The biaxial strain in its plane is varied until the mean nearest-neighbour distance of GaTe (single layer) lies within 0.0010 Å of 2.5382 Å. The mean nearest-neighbour distance is obtained with PBEsol in GPAW. Only the settings -2, -1, 0, +1 and +2 % are available for calculation.

The search starts at 0 %, which gives 2.5507 Å. The last result was too high. The relevant physical fact is that stretching a crystal usually moves its atoms apart. Accordingly, -1 % was chosen next. This run gave 2.5442 Å. A linear estimate gives about -1.9 %. The nearest setting that can be used is -2 %. It gives 2.5379 Å. This is within the tolerance. The search is complete.